**A search among films with (010) faces for a given ionisation energy**

Calculations with r2SCAN in VASP 6.6.1, one candidate at a time, are to find which of 16 films with (010) faces has an ionisation energy of 6.451 eV within 0.090 eV.

The following table gives, for each candidate, the mean nearest-neighbour distance obtained in earlier calculations.

```
candidate	crystal structure	film	mean nearest-neighbour distance (Å)
Ge2Sb2Te5(010)	Cm	6.0 Å	2.755
Sc3In2N5(010)	Immm	6.8 Å	2.241
Ga2In2SbAs3(010)	Cm	8.4 Å	2.528
Ga3InAs2P2(010)	Cm	4.0 Å	2.349
TaVO5(010)	P2_1/m	7.4 Å	1.770
Zn5TeSeS3(010)	Imm2	3.9 Å	2.306
ZrHfO4(010)	Pmmn	3.5 Å	1.984
MgZn2CdS4(010)	Cm	9.8 Å	2.340
Al2GaInN4(010)	Cm	8.1 Å	1.888
TiO2(010)	Pbca	13.8 Å	1.874
Cd2TeSe(010)	Pmn2_1	8.9 Å	2.677
In3SbP2(010)	Imm2	6.4 Å	2.591
Li2TiO3(010)	C2/c	8.6 Å	1.896
GaAlSb2(010)	Pmc2_1	15.0 Å	2.646
AlIn2Sb3(010)	Imm2	13.6 Å	2.735
Zn2CdHg3Te6(010)	Cm	6.7 Å	2.676
```

Since earlier results for films with (010) faces mostly pair a larger mean nearest-neighbour distance with a lower ionisation energy, the search is steered accordingly. The first candidate is Zn5TeSeS3(010), with an ionisation energy of 5.332 eV. This result is too low, so a crystal with a smaller mean nearest-neighbour distance is taken next: Li2TiO3(010), with a mean nearest-neighbour distance of 1.896 Å. It gives 6.676 eV. A straight line through the two latest results suggests a mean nearest-neighbour distance near 1.965 Å. The remaining crystal closest to it is ZrHfO4(010) (1.984 Å), with a result of 6.424 eV. This crystal is therefore the one sought, found after three runs.